Pressure needed for a chosen density in HfC (rock salt)

This entry tracks a search for the pressure that brings the density of HfC (rock salt) to 13.44 g/cm³, within 0.04 g/cm³, using PBE calculations in CP2K 2026.2. Calculations are available only at the following settings: 0, 4, 8 and 16 GPa.

The first run, at 8 GPa, gives 13.08 g/cm³. The value so far is too low. Since pressure raises the density, the next setting to try is 16 GPa, which gives 13.46 g/cm³. The search is finished: the result lies within the tolerance, reached in two runs.